The aim is to find, among 11 crystals of space group I4/mmm, a crystal whose mean nearest-neighbour distance is 2.45 Å to within 0.03 Å. The mean nearest-neighbour distance was computed with MACE-MPA-0 in MACE, one candidate at a time. The following table gives the known mean atomic mass of each candidate.

```
candidate	mean atomic mass (u)
SrLi2Ta2O7	47.95
BaWSb2	141.17
AgAs2	85.90
In3Sn	115.79
SmHfSi	118.98
KFe2As2	60.13
EuPd2Si2	84.19
Hg4Pd5	148.27
DyMn2Si2	65.71
Ca4ZnO5	30.57
CaFe2As2	60.32
```

Earlier results for crystals of space group I4/mmm show that those with a higher mean atomic mass mostly have a larger mean nearest-neighbour distance. We use this to guide the choice of candidates.

For the first candidate, DyMn2Si2, the calculation yields a mean nearest-neighbour distance of 2.50 Å. This is above the target, so we turned to CaFe2As2, whose mean atomic mass of 60.32 u is lower. Its result is 2.46 Å. This crystal satisfies the target of 2.45 Å, which ends the search.